The search covers 11 crystals that contain calcium. Target: a formation energy of -0.6586 eV/atom, within 0.0900 eV/atom. Each run is one PBE+D3 calculation in VASP 6.6.1 for one candidate.

Here is the mean nearest-neighbour distance for each candidate, taken from earlier calculations.

```
candidate          structure  mean nearest-neighbour distance (Å)
Ca4Li2CdHg              R-3m                               3.2650
CaHgBi          half-Heusler                               3.1150
Ca4Li2CdAg              R-3m                               3.2598
CaLa2Cu2O6            I4/mmm                               2.1059
CaTlBi          half-Heusler                               3.2265
CaMgAsI                 Pmm2                               2.7190
CaLiGaAs2               P3m1                               2.5741
CsCaCl3     cubic perovskite                               2.9387
CaMg4O5                 Immm                               2.1100
CaIn2Si2                P4mm                               2.7807
Ca4Li2ZnCd              R-3m                               3.2329
```

Earlier results for crystals that contain calcium show that a larger mean nearest-neighbour distance mostly goes with a higher formation energy. This guides the choice.

1. We start with CaMg4O5. The result is -2.7986 eV/atom.
2. Below the target. Next candidate: CaHgBi, with a larger mean nearest-neighbour distance of 3.1150 Å. Result: -0.4050 eV/atom.
3. A straight line through the last two results reaches the target at a mean nearest-neighbour distance near 3.0085 Å. The closest candidate still left is CsCaCl3 (2.9387 Å), which gives -2.4909 eV/atom.

The search ends here without a match. The results so far and the search rule place the wanted mean nearest-neighbour distance between 2.9387 Å and 3.1150 Å. No untried candidate falls in that range. The closest result is that of CaHgBi, at -0.4050 eV/atom.